Here we search for the strain along [1-100] under uniaxial stress that gives Ga2O3 (R-3c) a band gap of 3.550 eV, to within 0.010 eV. The calculations are done with r2SCAN, using the unnamed code. It helps to know from the start that runs are possible only at 0, +1.5, +3 and +4.5 % and at no setting in between.

To start, we run the calculation at +1.5 %. It gives 3.466 eV.

So far the value is too low. To learn which way to move, we need a second point, and we take it at 0 %. The result is 3.552 eV.

This is within the tolerance, so we stop. In total the search needed two runs.

An interpolation between the runs places exactly 3.550 eV at roughly +0.03 %.